To find which of 12 crystals of space group I4/mmm has an effective hole mass within 0.05 mₑ of 1.24 mₑ, I calculated the candidates in turn with PBE, using CP2K.

Here is the band gap for each candidate, taken from earlier calculations:

```
candidate       band gap (eV)
Ba4ZrHfTi2O12            2.16
Ba3Sc2S6                 1.16
Sr4Sb2O                  1.01
Y2Sc2InN5                0.31
Sc2SO2                   1.72
Cs4CaSn2PbBr12           1.34
Sr2SnO4                  2.25
La2MgO4                  2.45
YSc2GaN4                 0.54
Cs2Pb2IBr5               1.54
Cs2Pb2I5Br               1.27
RbAgSe                   1.45
```

For crystals of space group I4/mmm, previous results suggest that a larger band gap tends to mean a larger effective hole mass, and I picked candidates accordingly.

The first candidate was RbAgSe. Its effective hole mass is 1.08 mₑ. That was too low. I tried Cs2Pb2IBr5 next, with a band gap of 1.54 eV, which is larger, and found 0.16 mₑ. Cs2Pb2IBr5 moved the result away from the target despite its band gap, which shows that band gap isn't the whole story. The search went on from there. As the last result was too low, the search moved to a larger band gap and took La2MgO4 (2.45 eV), giving 1.98 mₑ. A straight line through the last two results puts the target at a band gap of about 2.08 eV. Of the crystals left, Ba4ZrHfTi2O12 comes nearest (2.16 eV), and it gave 1.22 mₑ. That makes this the crystal I was after, matching 1.24 mₑ closely enough.